The aim here is to find the pressure that gives InCuSn (P4mm) a density of 8.431 g/cm³, within 0.020 g/cm³. All runs use SCAN, in VASP 6.6.1. Runs are available only at 0, 1, 2 and 4 GPa.

At 0 GPa, the first run gives 7.975 g/cm³. The result so far is too low. Since pressure raises the density, the next setting is 1 GPa. It gives 8.101 g/cm³. A linear estimate from the last two runs puts the target near 3.6 GPa. The closest available setting is 4 GPa, which gives 8.431 g/cm³. That is within the tolerance, so no further run is needed.

The table below lists all runs in the order in which they were made.

```
pressure (GPa)	density (g/cm³)
0	7.975
1	8.101
4	8.431
```